This section determines, by calculation with PBEsol in GPAW, the pressure that gives NaCrO2 (C2/m) a band gap of 1.38 eV to within 0.01 eV. At settings other than 0, 4, 8 and 12 GPa, no runs could be done.

The first run, at 8 GPa, gives 1.31 eV.

As the value is too low and its dependence on the setting is not yet known, a second calculation is performed at 4 GPa. It yields 1.38 eV. This lies within the tolerance, and the search ends after two runs.